### Screening crystals of space group P6_3 for a target minimum direct gap

The task is to find, among 9 crystals of space group P6_3, one whose minimum direct gap is 3.6 eV, within 0.2 eV. I calculate candidates one by one with HSE06@PBE in GPAW 26.7.0. The structures come from an earlier relaxation with r2SCAN, not with the method used here. The table below lists the mean atomic mass of each candidate, which is already known.

| candidate | mean atomic mass (u) |
|---|---|
| La3AgSiS7 | 65 |
| KAlSiO4 | 23 |
| La3AgSnS7 | 72 |
| KNaBeF4 | 21 |
| NaAlSiO4 | 20 |
| CsNaBeF4 | 34 |
| RbAlSiO4 | 29 |
| La3AgGeS7 | 68 |
| RbNaBeF4 | 28 |

Earlier results for crystals of space group P6_3 show that those with a higher mean atomic mass mostly have a smaller minimum direct gap, and I use that to guide the choice. I start with La3AgSnS7, which gives 3.3 eV. The result falls short, so a crystal with a lower mean atomic mass comes next. For La3AgGeS7 (68 u) I get 3.6 eV. This meets the target 3.6 eV within the tolerance, and the search ends with this crystal.